Tuning the volume per atom of TaNb2CN2 (Immm) by strain along [010] under uniaxial stress

The volume per atom of TaNb2CN2 (Immm) is to reach 10.768 Å³, within 0.005 Å³, by a suitable choice of strain along [010] under uniaxial stress. Calculations with PET-OMAD-S in UPET 0.3.1 find it. The available settings are limited to 0, +0.5, +1 and +1.5 %.

Run 1, at 0 %, gives 10.733 Å³.

So far the result is too low, and stretching a crystal usually gives it more volume. This points to +0.5 %, which gives 10.765 Å³. This is within the tolerance, and the search stops here, after two runs.